## Search over biaxial strain in the (0001) plane for a target volume per atom in BaTiTe3 (P6_3/mmc)

This record follows a search for the biaxial strain in the (0001) plane that brings the volume per atom of BaTiTe3 (P6_3/mmc) to 31.5 Å³, within 0.1 Å³. All runs used PBE in Quantum ESPRESSO 7.5. Keep in mind that runs exist for -2, -1, 0, +1 and +2 % only.

A first calculation at 0 % yields 32.4 Å³. The value so far is too high. Since stretching a crystal usually gives it more volume, the next run moves to -1 %, which gives 31.9 Å³. A straight line through the two latest points meets the target at roughly -1.8 %, so the next run is at the nearest available setting, -2 %. It yields 31.5 Å³. This is within the tolerance, so the search stops here.